Which of 11 crystals of space group C222 has a Young's modulus of 53.53 GPa, within 8.00 GPa? The Young's modulus is calculated with PET-OMat-S in UPET, one candidate at a time. For each candidate, the table lists the volume per atom obtained in earlier calculations.

```
candidate      volume per atom (Å³)
Al3As2P                        22.6
Ta2NbSi2Ge4                    15.9
Zr2CoNi2RuSi4                  14.2
Ti2NbVO8                       12.4
Zr2NbGe6                       17.7
HfTiNb2Ge8                     16.8
Hf3Si2Ge4                      17.4
Zr2TaGe6                       17.7
Hf3TaSi8                       15.8
Lu2FeNi3B4C2                   10.6
ZnCd3PbTe4Se                   35.8
```

For crystals of space group C222, earlier results suggest that a larger volume per atom usually comes with a lower Young's modulus, so the choice follows that trend.

1. For Hf3TaSi8, chosen first, the result is 243.64 GPa.
2. The value is too high. Moving to a larger volume per atom, we calculate ZnCd3PbTe4Se, whose volume per atom is 35.8 Å³, and obtain 20.89 GPa.
3. A candidate with a smaller volume per atom should bring the value up. The next one is Al3As2P, whose volume per atom is 22.6 Å³, and it gives 104.53 GPa.

Taken together, the results so far and the rule that guided the search place the wanted crystal at a volume per atom between 22.6 Å³ and 35.8 Å³. None of the untried candidates falls in that range, so the search ends without a match. The closest result was that of ZnCd3PbTe4Se, at 20.89 GPa.